Using SevenNet and SevenNet-l3i5+D3(BJ), we look for the biaxial strain in the (100) plane at which the calculated volume per atom of W3MoSe4S4 (Cm) equals 18.271 Å³, allowing a deviation of 0.040 Å³. Keep in mind that runs are available only at -1.6, -0.8, 0, +0.8 and +1.6 %, so the answer has to be one of these values.

We begin with a run at 0 %, which gives 18.471 Å³.

Our current result is too high, and we know that stretching a crystal usually gives it more volume. This tells us which side of the range to search, and the next run, with −1.6 %, gives 18.084 Å³.

A straight line through the last two runs reaches the target at about −0.83 %. The nearest available setting is −0.8 %, and it gives 18.273 Å³.

This lies within the tolerance of the target, so the search ends here.